The aim is to find, among 11 crystals of space group P-4m2, a crystal whose elastic constant C12 equals 93.41 GPa to within 3.00 GPa. Candidates are evaluated successively by MACE-MPA-0+D3(BJ) calculations with MACE.

For each candidate, the formation energy has been determined in earlier calculations. These values are collected below.

\begin{tabular}{lr}
\hline
candidate & formation energy (eV/atom) \\
\hline
Hf4Ti2SiGeO16 & -3.264 \\
GaIn3As2P2 & -0.211 \\
Al3BP2N2 & -0.840 \\
YAlN2 & -1.323 \\
InAlSb2 & -0.060 \\
GaIn3Sb2As2 & -0.120 \\
GaIn3Bi2As2 & -0.034 \\
YGaN2 & -0.918 \\
YInN2 & -0.754 \\
KTiCuN2 & -0.608 \\
NbGaO4 & -2.346 \\
\hline
\end{tabular}

The choice of the next candidate is informed by earlier results for crystals of space group P-4m2, in which the elastic constant C12 tends to be lower where the formation energy is higher.

The search starts with KTiCuN2, which gives 80.51 GPa. This result is too low, so a crystal with a lower formation energy is chosen next: Al3BP2N2, with a formation energy of -0.840 eV/atom. It gives 58.54 GPa. Contrary to the rule of thumb, Al3BP2N2 moved the result away from the target. Evidently the formation energy does not account for everything, and the search goes on. With the result too low, YAlN2 is selected for its lower formation energy (-1.323 eV/atom). Its calculated value is 94.11 GPa. Its result meets the target of 93.41 GPa, so this is the crystal that was looked for.